Looking through films that contain tungsten for the right density of states near the Fermi level

Which of these 14 films that contain tungsten has a density of states near the Fermi level of 0.44 states/eV per atom, within 0.01 states/eV per atom? I calculated the density of states near the Fermi level one candidate at a time with r2SCAN in the unnamed plane-wave code. The table lists the mean nearest-neighbour distance of each candidate, known from previous calculations.

<table>
<tr><th>candidate</th><th>crystal structure</th><th>film</th><th>mean nearest-neighbour distance (Å)</th></tr>
<tr><td>W3PC2(11-20)</td><td>–</td><td>9 Å, P at the surface</td><td>2.099</td></tr>
<tr><td>NiW(110)</td><td>P4/mmm</td><td>9.4 Å</td><td>2.549</td></tr>
<tr><td>W2MoSi4Ge2(100)</td><td>Fmm2</td><td>4.6 Å</td><td>2.545</td></tr>
<tr><td>WMoN2(11-20)</td><td>P3m1</td><td>8.8 Å</td><td>1.984</td></tr>
<tr><td>NbW8(100)</td><td>I4/mmm</td><td>9.5 Å</td><td>2.651</td></tr>
<tr><td>TaW3Mo(010)</td><td>Fmm2</td><td>9.0 Å</td><td>2.705</td></tr>
<tr><td>ThWB4(010)</td><td>Cmmm</td><td>9.6 Å</td><td>2.043</td></tr>
<tr><td>Zr2WSi2(100)</td><td>P4/mbm</td><td>13.3 Å</td><td>2.573</td></tr>
<tr><td>TaW6(010)</td><td>Fmmm</td><td>9.0 Å</td><td>2.701</td></tr>
<tr><td>ScWO4(010)</td><td>Cmmm</td><td>6.9 Å</td><td>1.969</td></tr>
<tr><td>W2Mo5B14(11-20)</td><td>–</td><td>11 Å, W at the surface</td><td>1.943</td></tr>
<tr><td>ZrWC2(11-20)</td><td>–</td><td>9 Å, W at the surface</td><td>2.132</td></tr>
<tr><td>V3Al2WC2(11-20)</td><td>P3m1</td><td>5.8 Å</td><td>2.133</td></tr>
<tr><td>NbW2Mo3(100)</td><td>C2/m</td><td>9.5 Å</td><td>2.652</td></tr>
</table>

Earlier results for films that contain tungsten show that those with a larger mean nearest-neighbour distance mostly have a higher density of states near the Fermi level as well. That guides which candidate to try. I started with NbW8(100), which gives a density of states near the Fermi level of 0.66 states/eV per atom. That's too high, so next is a crystal with a smaller mean nearest-neighbour distance: ZrWC2(11-20), at 2.132 Å. It gives 0.44 states/eV per atom. That matches the target of 0.44 states/eV per atom, and the search is done after two runs.